At which pressure does the mean nearest-neighbour distance of TaNbSi2 (R-3m) come to 2.5333 Å, within 0.0030 Å? We answer this with PBEsol calculations in GPAW. The available settings are limited to 0, 4, 8 and 12 GPa.

The first result, at 0 GPa, is 2.5519 Å. So far the result is too high, and pressure usually brings the atoms closer together. The search therefore moves to 4 GPa, giving 2.5323 Å.

This is within tolerance of the target, so the search ends. Exactly 2.5333 Å would follow at about 3.80 GPa, interpolating between the runs.